Calculations with r2SCAN+D3(BJ) in VASP 6.6.1 are carried out at several settings of biaxial strain in the (0001) plane in order to determine where the density of NbW3SeS7 (P3m1) reaches 7.17 g/cm³, within 0.02 g/cm³. Runs can be carried out at -1, 0, +1 and +2 % only.

At 0 %, the starting point, the calculation returns 7.06 g/cm³. At this stage the result is too low. It is known that stretching a crystal usually lowers its density. The search therefore moves to -1 %, where the calculated value is 7.18 g/cm³. The result matches the target within the tolerance, and the workflow stops after two runs.